Using UPET 0.3.1 with PET-OMAD-S, the workflow calculates the Debye temperature of 14 crystals that contain silicon one by one until it finds a value of 282.3 K, within 10.0 K. Each candidate's volume per atom has been calculated before, and the table below summarizes these results.

| candidate | volume per atom (Å³) |
|---|---|
| Co3PdSi4 (R3) | 11.33 |
| VPt2Si3 (Pmc2_1) | 14.08 |
| ZrPtSi (half-Heusler) | 18.68 |
| Si3GeSn3 (Cm) | 25.98 |
| Hf3Ti2SiC6 (P31m) | 13.09 |
| Si8GeSn (R3m) | 21.51 |
| Si4GeSn (I-4m2) | 22.52 |
| TiTaSi2 (P-6m2) | 15.11 |
| HfTi3Si8 (Pmm2) | 14.42 |
| HfSiGeN4 (Cc) | 11.40 |
| Si2GeSn (P-4m2) | 23.96 |
| ZnSiN2 (R-3m) | 8.51 |
| GaCu6Si (Pmm2) | 11.75 |
| Si3Ge (Fmm2) | 21.76 |

For crystals that contain silicon, a larger volume per atom has mostly been found together with a lower Debye temperature in earlier results. The search uses this to decide which candidate to calculate next.

The search starts with Si4GeSn, and the calculation gives 371.3 K. Since the result lies above the target, a crystal with a larger volume per atom is taken next: Si3GeSn3, at 25.98 Å³, which gives 268.1 K. A straight line through the last two results puts the target at a volume per atom of about 25.50 Å³. Of the remaining candidates, Si2GeSn comes closest with 23.96 Å³, and it gives 334.6 K. The search finishes without success after three runs. The computed values, read together with the selection rule, narrow the expected volume per atom to the range from 23.96 Å³ to 25.98 Å³, and no candidate that has not yet been run lies within it. The closest of the completed calculations was for Si3GeSn3, which gave 268.1 K.